Among 9 crystals of space group R32 that contain oxygen, we look for one with a volume per atom of 13.65 Å³, to within 0.10 Å³. Each candidate is calculated in turn with SevenNet-l3i5+D3(BJ), using SevenNet.

The table below lists the known mean atomic mass of each candidate.

```
candidate	mean atomic mass (u)
SrY2SnO6	48
ZnCdC2O6	30
AlGaO3	29
GaInO3	47
ScInO3	42
ZrAl2PbO6	45
YInO3	50
BaHfAl2O6	47
ZrIn2PbO6	62
```

Among crystals of space group R32 that contain oxygen, a higher mean atomic mass has mostly gone with a larger volume per atom in earlier results. We use this to decide which candidate to try.

For BaHfAl2O6, the first candidate, the volume per atom is 10.80 Å³. The result falls short of the target. Next comes ZrIn2PbO6, with a higher mean atomic mass of 62 u, and it gives 13.64 Å³. This is the crystal we were looking for, and the search ends here.